The goal here is to find the biaxial strain in the (0001) plane at which W2Mo (CdI2 type) has a minimum optical phonon frequency of 147.4 cm⁻¹, within 0.5 cm⁻¹. We answer this with EAM, using LAMMPS. You may choose only among -1.5, -0.75, 0, +0.75 and +1.5 %, since no other settings can be run.

A first calculation at 0 % yields 142.6 cm⁻¹. The value is below the target. With only one run, the direction is not yet known, so we try +1.5 % next, which gives 137.5 cm⁻¹. Following a straight line through the last two points, the target should lie near −1.41 %. So the next run is at −1.5 %, the closest setting, and gives 147.7 cm⁻¹. This meets the tolerance, and the search finishes.